### Matching a set formation energy within crystals that contain indium

Target: a formation energy of -0.3125 eV/atom, give or take 0.0500 eV/atom. Candidates: 11 crystals that contain indium. Method: PBEsol in VASP 6.6.1, one crystal per run. For each candidate we already have the mean atomic mass:

```
candidate    structure  mean atomic mass (u)
ScGa2InN4        P-42m                  44.4
Al3Ga3InAs7         Cm                  66.4
LiInCl2         P4/mmm                  48.2
In4PN3              Pm                  66.5
In3SbAs2            Cm                 102.7
AlGaIn2Sb4       I-42m                 101.7
La3Ga2InPt3       Amm2                 139.6
Al3InAs4         I-42m                  61.9
Y2ScInN4          P2/m                  49.2
YInCu2O4         P-3m1                  49.4
InAlSb2          I-42d                  96.3
```

Earlier results for crystals that contain indium show that those with a higher mean atomic mass mostly have a higher formation energy. That guides the choice here. The first run, for InAlSb2, gives -0.0934 eV/atom. Too high, so we go to a lower mean atomic mass: In4PN3 (66.5 u), which gives 0.0406 eV/atom. In4PN3 moves us away from the target instead of toward it. The mean atomic mass alone does not settle it. We go on searching. Since that is too high, we pick a crystal with a lower mean atomic mass, namely YInCu2O4 at 49.4 u. It gives -1.8051 eV/atom. Linear estimate from the last two results: a mean atomic mass of about 63.2 u. The closest remaining candidate is Al3InAs4 (61.9 u). Result: -0.3727 eV/atom. On a straight line through the last two points, the target needs a mean atomic mass of roughly 62.4 u. Nearest among those left: Al3Ga3InAs7, at 66.4 u. It gives -0.3403 eV/atom. This crystal meets the condition, and the search ends here.